# Searching crystals that contain barium for a target Young's modulus

Among 8 crystals that contain barium, we searched for one with a Young's modulus of 38 GPa, within 7 GPa, calculating the Young's modulus with MACE-MPA-0 in MACE for one candidate at a time. Values of the mean nearest-neighbour distance from earlier calculations were available for all candidates and are given below.

| candidate | structure | mean nearest-neighbour distance (Å) |
|---|---|---|
| Ba2SrSn3O9 | P-3m1 | 2.2472 |
| Ba3SrHf4O12 | Im-3m | 2.2672 |
| CsBaI3 | Cmcm | 3.5595 |
| BaSrH4 | P4/mmm | 2.6032 |
| BaTaO3 | cubic perovskite | 2.2383 |
| BaSrNbO4 | I4mm | 2.2167 |
| BaCa2Bi2 | Cmc2_1 | 3.2799 |
| PaBa2YO6 | Fm-3m | 2.3798 |

For crystals that contain barium, earlier results indicated that the Young's modulus was mostly lower when the mean nearest-neighbour distance was larger. The choice of candidates followed this trend.

We began with Ba3SrHf4O12, which gave 234 GPa. To lower the result, we selected CsBaI3, whose mean nearest-neighbour distance of 3.5595 Å was larger, and obtained 12 GPa. The last two results, joined by a straight line, pointed to a mean nearest-neighbour distance of about 3.4081 Å. Among those left, BaCa2Bi2 was closest at 3.2799 Å, and it gave 40 GPa. The search among crystals ended here, as this candidate matched the target within the tolerance.